### A worked example: share of Si replaced by Al and the density of CoSiGe (P4/nmm)

The task is to find the share of Si replaced by Al at which CoSiGe (P4/nmm) has a density of 5.969 g/cm³. A result within 0.020 g/cm³ counts. We use PET-OMat-S in UPET 0.3.1. Our choice is limited to 0, 25, 50, 75 and 100 %. Any other setting is outside what we can compute.

The first run is at 25 %. It gives 6.195 g/cm³.
That is too high. One run does not tell us which way to go. So we make a second run, at 0 %. It gives 6.315 g/cm³.
From a straight line through the last two results, we expect the target near 72 %. The nearest setting on offer is 75 %. There we get 5.959 g/cm³.
That is within the tolerance, so the search ends.